Question: at which biaxial strain in the (0001) plane does the mean nearest-neighbour distance of ZrSiC2 (R3m) reach 1.9821 Å, within 0.0010 Å? We answer it with calculations using PBEsol in Quantum ESPRESSO 7.5. The available settings are 0, +1.2, +2.4 and +3.6 %. There are no runs at any other setting.

Starting point: 0 %, which gives 1.9692 Å. Current value: too low. The physics says that stretching a crystal usually moves its atoms apart, so the next setting is +2.4 %, and it yields 1.9824 Å. That is within the tolerance, so the search stops here.